For CuAg2C3S3N3 (Cm), the minimum direct gap should come to 3.59 eV, within 0.01 eV, and the task is to find the biaxial strain in the (001) plane that does this. Calculations are made with HSE12s in VASP 6.6.1. The calculations can be set up at 0, +1.2, +2.4 and +3.6 %, and at no other settings.

The run at 0 % comes out at 3.73 eV. The starting point was the extreme setting, and the value it produced was too high. Because no setting lies further out, the remaining candidates are all on one side. Running +2.4 % gives 3.63 eV.

A straight line through the last two runs reaches the target at about +3.4 %. The nearest available setting is +3.6 %, which gives 3.60 eV. This meets the target of 3.59 eV within the tolerance, which ends the search.